# Worked solution: matching the volume per atom of Ga4Bi2SbP (I-42m) by choice of strain along [001] under uniaxial stress

Here I determine the strain along [001] under uniaxial stress at which Ga4Bi2SbP (I-42m) reaches a volume per atom of 29.575 Å³, within 0.030 Å³, by calculation with PBE in GPAW 26.7.0. Only the following settings can be computed: 0, +1.5, +3 and +4.5 %.

I start at +1.5 %, which gives 29.208 Å³. With the value too low, I use the fact that stretching a crystal usually gives it more volume and pick +3 % next. This gives 29.381 Å³. I draw a straight line through the last two results. It meets the target near +4.7 %, so I run at +4.5 %, the closest setting, and get 29.565 Å³. This is within the tolerance, so the search ends here after three runs.